The aim is a crystal among 12 sulfur-doped crystals whose gap between filled and empty levels is 2.784 eV, within 0.100 eV. The gap between filled and empty levels is obtained with r2SCAN in the unnamed code for one candidate after another.

Below is the distance to the site's neighbours of each candidate, taken from earlier calculations.

```
candidate   crystal structure                     defect  mean distance to neighbours (Å)
PbO2                     Pbcn  S-doped, cell of 24 atoms                           2.5073
Ga2AsP                     Pm  S-doped, cell of 24 atoms                           2.4672
Al2CuAgTe4                I-4  S-doped, cell of 32 atoms                           2.3965
YSc3InN5                  R3m  S-doped, cell of 40 atoms                           2.4505
Sc3GaN4                  R-3m  S-doped, cell of 32 atoms                           2.3864
Ge3As4                   P31c  S-doped, cell of 28 atoms                           2.4385
ZnWO4                    P2/c  S-doped, cell of 24 atoms                           2.2368
Ga4GeSb2Se              I-42m  S-doped, cell of 40 atoms                           2.5001
MgSe                rock salt  S-doped, cell of 54 atoms                           2.6700
MgTa2O6              P4_2/mnm  S-doped, cell of 36 atoms                           2.3249
Ca2Ta2O7                Fd-3m  S-doped, cell of 44 atoms                           2.3371
Sr3V2O8                  R-3m  S-doped, cell of 52 atoms                           2.1411
```

Earlier results for sulfur-doped crystals show that those with a larger distance to the site's neighbours mostly have a smaller gap between filled and empty levels. This trend guided the choice of candidates.

For S-doped Al2CuAgTe4, the first candidate, the gap between filled and empty levels comes out as 1.511 eV. Since the value is below the target, S-doped ZnWO4 is chosen for its smaller distance to the site's neighbours of 2.2368 Å. Its result is 2.761 eV. The search ends with this crystal, which meets the target of 2.784 eV after two runs.